This section determines, by calculation with PBE+D3(BJ) in VASP, the pressure that gives CdSnSbI (Pmmn) a mean nearest-neighbour distance of 3.031 Å to within 0.002 Å. At settings other than 0, 0.5, 1, 1.5 and 2 GPa, no runs could be done.

The search begins at 1 GPa, where the result is 3.049 Å.

The current result is too high, and pressure usually brings the atoms closer together. This fixes the side on which the next setting is chosen. At 1.5 GPa the calculation gives 3.040 Å.

A straight line fitted through the two latest points meets the target near 2.00 GPa. The closest setting available, 2 GPa, yields 3.032 Å.

The deviation from the target is now within the tolerance, and the search is concluded.